A search over the pressure for a chosen minimum direct gap of Zr3HfO8 (C2/m)

The question here is which pressure brings the minimum direct gap of Zr3HfO8 (C2/m) to 3.789 eV within 0.009 eV, and we address it with LDA in GPAW 26.7.0. Runs were possible at 0, 4, 8 and 16 GPa and at no other settings, which limits the question to these points.

We begin at 16 GPa, which yields 3.921 eV.
With the first run at a limit of the range and its value too high, the search could move in one direction only. It turned next to 8 GPa, and the result was 3.836 eV.
A linear estimate from the last two runs points to about 3.6 GPa, so we run at 4 GPa, the closest available setting, and obtain 3.790 eV.
This lies within the tolerance, so the search ends here.